We look for the biaxial strain in the (001) plane at which La3Ni2B2N3 (I4/mmm) has a volume per atom of 13.698 Å³. A deviation of up to 0.040 Å³ is accepted. Each run is an LDA calculation with CP2K. The list of possible settings is fixed: -2.4, -1.2, 0, +1.2 and +2.4 %. Runs at other settings are not possible.

At 0 %, the first calculation gives 13.494 Å³. The last result is too low. The relevant physics is that stretching a crystal usually gives it more volume. +2.4 % lies on the side this suggests. Its result is 13.909 Å³.

From a linear estimate, the target lies at about +1.2 %. We pick +1.2 %, the nearest available setting, and get 13.696 Å³. The result falls within the tolerance. The search is done, with three runs in total.